For Ta3NbO10 (Amm2), the strain along [100] under uniaxial stress is adjusted until the band gap comes to 2.72 eV, within 0.01 eV. The band gap is calculated with PBE in VASP 6.6.1. Before these calculations, all structures had been relaxed with PBEsol. Runs are available only at 0, +0.5, +1 and +1.5 %.

The search starts at +1 %. The result is 2.68 eV. This lies below the target. A single run cannot show the trend, so the next run is at +1.5 %. The result is 2.66 eV. A straight line through the last two results meets the target near 0.00 %. The run at 0 % gives 2.75 eV. A linear estimate from the last two runs puts the target near +0.50 %. The closest setting is +0.5 %, which gives 2.72 eV. This is within the tolerance of the target, so the search stops.